Biaxial strain in the (001) plane and the mean nearest-neighbour distance of Si3Ge3SnC (Pmm2)

The target was a mean nearest-neighbour distance of 2.2080 Å, within 0.0020 Å, for Si3Ge3SnC (Pmm2), to be reached by choosing the biaxial strain in the (001) plane. The calculations were done with PBEsol in VASP 6.6.1. No runs were possible at settings other than -3.6, -2.4, -1.2 and 0 %.

The first run, at -1.2 %, gave 2.1974 Å. At this point the result was too low. It is known that stretching a crystal usually moves its atoms apart, so the search moved to 0 %. This gave 2.2074 Å. Since this lay within the tolerance, the search was complete.